The aim is to find the pressure at which the mean nearest-neighbour distance of Cu2Ag3AuSn2 (Amm2) reaches 2.736 Å within 0.004 Å. Each run uses PBEsol in VASP. Only the settings 0, 5, 10, 15 and 20 GPa are available for calculation.

Run 1 is at 0 GPa and gives 2.770 Å. The search has so far given a value that is too high. We used the fact that pressure usually brings the atoms closer together to choose the next setting. That setting is 10 GPa. The result is 2.734 Å.

This result matches the target of 2.736 Å within the tolerance. The search ends here, after two runs. An interpolation between the runs gives about 9.44 GPa for exactly 2.736 Å.